## Dependence of the density of CrPd4 (I4/m) on the share of Pd replaced by Pt and choice of a working point

The aim of this experiment is to find the share of Pd replaced by Pt at which CrPd4 (I4/m) has a density of 12.79 g/cm³, with a tolerance of 0.40 g/cm³. The runs use PET-OMat-S in UPET. Within this protocol, a run can be made at each of 0, 25, 62.5, 75 and 100 %, and at no setting outside this list.

We begin at 62.5 %, which yields 15.53 g/cm³. The result exceeds the target. With only one run the direction is unclear, so 75 % is tried as a second point and gives 16.48 g/cm³. From the last two results a linear estimate of 26 % follows. The nearest available setting to this is 25 %, which gives 12.61 g/cm³. With this the target of 12.79 g/cm³ is met within the tolerance, and the search is complete.